This section searches for the biaxial strain in the (001) plane that brings the volume per atom of GaW4S8 (F-43m) to 18.44 Å³, to within 0.02 Å³, using PBE calculations in GPAW 26.7.0. Calculations can be run only at the settings -0.75, 0, +0.75 and +1.5 %, so the answer has to be taken from among these values.

The search starts at −0.75 %, with a result of 18.00 Å³.

Here the value is too low, and stretching a crystal usually gives it more volume. This points to +0.75 % as the next setting, which yields 18.30 Å³.

The last two results, joined by a straight line, reach the target at about +1.45 %. A run at +1.5 %, the nearest setting, gives 18.43 Å³.

This is close enough to the target to fall within the tolerance, and the search finishes with three runs.